**Search for a target band gap among crystals of space group P2_1/m**

The aim is to find, among 9 crystals of space group P2_1/m, one with a band gap of 0.957 eV within 0.200 eV. Candidates are calculated one after the other with PBE in ABINIT 10.8.3.

For all candidates, the mean atomic mass is known in advance:

```
candidate,mean atomic mass (u)
Mg2Ga2O5,30
CoNi2IrSi4,60
Li4H3IO3,19
Li4H3ClO3,10
Li4H3BrO3,14
Ge2SnN4,46
BaSb2,127
ScGaInN3,45
NaHO,13
```

Among crystals of space group P2_1/m, a higher mean atomic mass has mostly gone with a smaller band gap in earlier results, and the search uses this as a guide.

A first calculation for Li4H3BrO3 gives 4.565 eV. Being above the target, this calls for a higher mean atomic mass. CoNi2IrSi4, at 60 u, gives 0.000 eV. A linear estimate from the last two results places the target near a mean atomic mass of 50 u. The closest remaining candidate is Ge2SnN4, at 46 u, with 0.930 eV. This crystal satisfies the tolerance and is the one looked for, and the search concludes after three runs.